The task is to find which of 8 crystals of space group Cmmm that contain tungsten comes to a density of states near the Fermi level of 0.76 states/eV per atom, allowing 0.02 states/eV per atom. The candidates are calculated with PBEsol in FLEUR, one at a time. Before these calculations, the crystal structures were relaxed with r2SCAN, which is another method. Before the search starts, the mean atomic mass of each candidate is known. The values are given below.

```
candidate  mean atomic mass (u)
VWSi4                     57.85
TaW                      182.39
IrWO4                     73.34
InWO4                     60.44
W2SiGe                   117.10
IrW                      188.03
TaWSi4                    79.52
NbWSi4                    64.85
```

Among crystals of space group Cmmm that contain tungsten, a higher mean atomic mass has mostly been found together with a higher density of states near the Fermi level in earlier results, so this helped decide which candidate to try next. For the first candidate, VWSi4, the calculated density of states near the Fermi level is 0.33 states/eV per atom. The result lies below the target, so TaW is tried next, as its mean atomic mass is higher (182.39 u). It gives 0.76 states/eV per atom. This result is close enough to the target of 0.76 states/eV per atom, so the search ends with this crystal after two runs.